The question for Sn4PbTe5 (I4/mmm) is which biaxial strain in the (100) plane puts its volume per atom at 32.494 Å³, allowing 0.060 Å³ either way. We find out with LDA calculations in SIESTA. Only the settings 0, +1, +2 and +3 % were available for the calculations.

Starting with +1 %, we get 31.658 Å³.

The value so far is too low. Since stretching a crystal usually gives it more volume, the next setting should lie on the side that corrects this, so we try +3 %, which gives 32.490 Å³. With this result inside the tolerance, we can stop the search.